We look for a crystal with a minimum direct gap of 0.48 eV, within 0.10 eV, among 14 crystals that contain sulfur. Candidates are calculated one at a time with PBE, using Quantum ESPRESSO. All calculations used structures that had been relaxed beforehand with PBEsol. Each candidate's mean atomic mass is already available and is shown in the table below.

| candidate | structure | mean atomic mass (u) |
|---|---|---|
| Zn5SeS4 | R3m | 53 |
| Cd3HgSeS3 | Pm | 89 |
| Mg2SeS | P-4m2 | 40 |
| ZrTiPb2S6 | Amm2 | 75 |
| Al4SeS3 | Pm | 35 |
| Tl3SbS3 | R3m | 119 |
| AgBiS2 | R-3m | 95 |
| Pb5Te2Se2S | R3m | 148 |
| FeS2 | Pa-3 | 40 |
| CdPb3S4 | R-3m | 108 |
| ZnSO4 | I-4 | 27 |
| Zn2CdHgS4 | Cm | 72 |
| TlBiS2 | R-3m | 119 |
| Zn2SeS | P6_3mc | 60 |

The selection is guided by a trend seen in earlier results for crystals that contain sulfur: a higher mean atomic mass mostly comes with a smaller minimum direct gap. First, Tl3SbS3 is calculated, giving 1.24 eV. Since the value is too high, the next choice is Pb5Te2Se2S, with a higher mean atomic mass of 148 u. The result is 0.44 eV. With this result, the search for a crystal near 0.48 eV is complete.